Search over biaxial strain in the (0001) plane for TiS2 (CdI2 type), target in-plane stress 1.782 GPa within 0.400 GPa, using PBE+D3(BJ) in VASP 6.6.1. The settings are limited to -2.4, -1.2, +1.2 and +2.4 %.

First run at -2.4 %: -4.502 GPa.

The value is too low. Since more stretching needs more tensile stress, the next setting is -1.2 %, which gives -2.144 GPa.

By a linear estimate the target lies at about +0.8 %. Next run at +1.2 %, the nearest setting: 1.945 GPa.

This is within tolerance, and the search ends after three runs.